We search 11 crystals of space group Cmmm that contain fluorine for one with a Young's modulus of 70.6 GPa within 3.0 GPa, calculating the Young's modulus with SevenNet-0 in SevenNet for one candidate at a time. Earlier calculations provide the volume per atom for every candidate, as the following table shows.

\begin{tabular}{lr}
\hline
candidate & volume per atom (Å³) \\
\hline
NbSb2O7F & 12.6 \\
Na2YSe2F & 24.3 \\
FeCoF4 & 12.5 \\
Na2YS2F & 21.9 \\
FeNiF4 & 12.1 \\
Na2PrTe2F & 32.0 \\
CoNiF4 & 11.8 \\
NiAgF4 & 13.6 \\
MgZnF4 & 11.8 \\
MgCoF4 & 11.8 \\
MnFeF4 & 13.3 \\
\hline
\end{tabular}

Earlier results for crystals of space group Cmmm that contain fluorine show that those with a larger volume per atom mostly have a lower Young's modulus, and this trend guides the choice among the candidates.

Starting with Na2YS2F, we find a Young's modulus of 58.0 GPa. Since the result is too low, the next candidate has a smaller volume per atom. For NiAgF4 (13.6 Å³), we obtain 33.6 GPa. The calculation for NiAgF4 runs against the rule of thumb and moves away from the target, so factors besides volume per atom play a role. We continue. Since the result is too low, the next candidate has a smaller volume per atom. For CoNiF4 (11.8 Å³), we obtain 71.2 GPa. The result identifies this crystal as the one sought.